# Screening crystals that contain potassium for lattice thermal conductivity at 300 K

Among 8 crystals that contain potassium, one with a lattice thermal conductivity at 300 K of 1.62 W/(m K), to within 0.10 W/(m K), is sought. Each candidate is calculated in turn with PET-OMAD-S in UPET.

The following values of Debye temperature come from earlier calculations on the candidates.

| candidate | structure | elastic Debye temperature (K) |
|---|---|---|
| K4HgP2 | R-3m | 169.88 |
| KLiCdTe2 | I-4m2 | 139.28 |
| KMgF3 | cubic perovskite | 540.65 |
| KLiZnTe2 | I-4m2 | 171.94 |
| KBiS2 | R-3m | 247.47 |
| KYS2 | R-3m | 339.73 |
| KLiTe | P4/nmm | 205.68 |
| K4BeP2 | R-3m | 199.99 |

Earlier data on crystals that contain potassium show that the lattice thermal conductivity at 300 K is mostly higher where the Debye temperature is higher. This holds for crystals that contain potassium and directs the search.

The search starts with KLiCdTe2, which gives 0.64 W/(m K). The target lies above this value, so KLiTe, at a higher Debye temperature of 205.68 K, is calculated next: 1.88 W/(m K). By a straight line through the two latest results, the target lies near a Debye temperature of 191.76 K. The nearest remaining candidate is K4BeP2, with 199.99 K, which gives 1.06 W/(m K). Expected range for the Debye temperature: 199.99 K to 205.68 K, from the results so far and the search rule. Target: 1.62 W/(m K). No untried candidate falls inside this range. Nearest computed value: 1.88 W/(m K), for KLiTe.